To find the pressure that gives BaZrO3 (cubic perovskite) a lattice parameter a of 4.217 Å within 0.002 Å, I ran PBE calculations in Quantum ESPRESSO. Settings other than 0, 1.5, 3 and 4.5 GPa cannot be run.

The first setting is 0 GPa. The result is 4.231 Å.

The value so far is too high. Since pressure usually shortens the lattice parameters, the next run was 1.5 GPa, which gave 4.217 Å.

That is within the tolerance of the target, so the search ends here.